## Finding the biaxial strain in the (001) plane that gives CrCo2CuO4 (C2/m) a target in-plane stress

Which biaxial strain in the (001) plane brings the in-plane stress of CrCo2CuO4 (C2/m) to -3.922 GPa, within 0.400 GPa? The answer is sought with PBEsol in VASP 6.6.1. Calculations are available only at the following settings: -1, -0.5, +0.5 and +1 %.

At -0.5 %, the result is -1.923 GPa.

The value so far is too high. Since more stretching needs more tensile stress, the next run moves to -1 %, which gives -3.815 GPa. The result is close enough to the target of -3.922 GPa, and the search stops here.